Search over biaxial strain in its plane for GeS (single layer). Goal: minimum direct gap = 1.80 eV within 0.02 eV. Runs: PBE, VASP 6.6.1. Runs are available only at -2, -1, 0, +1 and +2 %.

At 0 %: 1.89 eV. High by more than the tolerance. Second point at -2 %: 1.73 eV.

From a linear fit to the last two runs, target near -1.1 %. Closest setting -1 % gives 1.81 eV. This is within the tolerance around the target of 1.80 eV, so the search ends here after three runs.